The question addressed here is at which pressure the lattice parameter a of Al3B5N8 (Pmm2) comes to 5.4434 Å, allowing a deviation of 0.0020 Å. Calculations with rev-vdW-DF2, run in VASP, are used to answer it. Runs can be carried out at 0, 1.5, 3 and 6 GPa and at no other settings.

The first run, at 0 GPa, gives 5.4528 Å. The result up to here was too high. Given that pressure usually shortens the lattice parameters, the appropriate next setting was 3 GPa, and it gave 5.4363 Å. Drawing a straight line through the two most recent results puts the target at about 1.7 GPa. The closest setting that can be used is 1.5 GPa, which gives 5.4445 Å. The result falls within the tolerance around the target 5.4434 Å, which ended the search after three runs.